### Finding the biaxial strain in the (0001) plane that gives MoSe2 (P6_3/mmc) a chosen minimum direct gap

Calculations with LDA in Quantum ESPRESSO are used to find the biaxial strain in the (0001) plane at which MoSe2 (P6_3/mmc) has a minimum direct gap of 1.39 eV, to within 0.02 eV. The choice is limited to -1.6, -0.8, 0, +0.8 and +1.6 %, because runs were possible only at these settings.

The first run, at 0 %, gives 1.52 eV. The value is too high. Since a single run does not show the direction, a second run follows at −1.6 %, giving 1.62 eV. A linear estimate based on the last two runs points to about +2.08 %. We therefore run at +1.6 %, the closest available setting, and obtain 1.36 eV. With the target between the values at 0 % and +1.6 %, the next setting is +0.8 %, which gives 1.44 eV. Settings +0.8 % and +1.6 % are neighbours, and their results bracket 1.39 eV. Since neither result falls within the tolerance, no setting was found. The closest result, 1.36 eV, belongs to +1.6 %. A linear estimate places the target at about +1.30 %.

The table below lists all runs described above, in the order in which they were made.

| strain (%) | minimum direct gap (eV) |
|---|---|
| 0 | 1.52 |
| −1.6 | 1.62 |
| 1.6 | 1.36 |
| 0.8 | 1.44 |